### Matching a target electron affinity within single layers

Which of 11 single layers has an electron affinity of 5.2 eV, within 0.2 eV? The electron affinity is calculated with PBEsol+U in VASP 6.6.1, one candidate at a time.

Values of band gap, known from earlier calculations, are as follows for each candidate.

\begin{tabular}{lr}
\hline
candidate & band gap (eV) \\
\hline
WMoO4 & 1.1 \\
CdH2O2 & 2.2 \\
ZnH2O2 & 2.5 \\
NiBr2 & 2.1 \\
WMoS2O2 & 1.2 \\
CrClO & 1.8 \\
CrGaS2I2 & 0.5 \\
WMoS4 & 1.8 \\
NiI2 & 1.3 \\
MgH2O2 & 3.3 \\
CaH2O2 & 3.7 \\
\hline
\end{tabular}

For single layers, earlier results suggest that a larger band gap usually comes with a smaller electron affinity, so the choice follows that trend.

The search begins with NiBr2, and the result is 4.5 eV.

This is too low, so a crystal with a smaller band gap is taken next: CrClO, with 1.8 eV. It gives 5.1 eV.

Since this value is within the tolerance of the target, the crystal is the one sought, found after two runs.